The task was to find a crystal with a Young's modulus of 257 GPa, within 5 GPa, among 11 crystals that contain boron. Calculations used SevenNet-l3i5 in SevenNet 0.13.0, one crystal after another.

Earlier calculations gave the volume per atom of each candidate. The table lists them.

| candidate | structure | volume per atom (Å³) |
|---|---|---|
| VMnB2O6 | R-3 | 9.71 |
| AlAg2BSe4 | I-4 | 22.51 |
| MgMn2B2 | Cmmm | 10.05 |
| Al6GaBP8 | F-43m | 19.23 |
| CoNiB | Fmmm | 8.75 |
| B3AsO6 | C2 | 11.34 |
| B4SbAs5 | R3m | 16.14 |
| AlIn2B2P5 | Cm | 17.44 |
| AlB2Sb3 | Imm2 | 21.93 |
| Mn4FeNiB4 | C2/m | 8.98 |
| Al2B2SbAs3 | Cm | 19.49 |

Earlier results for crystals that contain boron showed a pattern. Those with a larger volume per atom mostly had a lower Young's modulus. This guided the choice.

1. VMnB2O6 was calculated first. The Young's modulus was 147 GPa.
2. That was too low. So a crystal with a smaller volume per atom came next: CoNiB, with 8.75 Å³. It gave 254 GPa.

That result lay within the tolerance. This was the crystal looked for, found after two runs.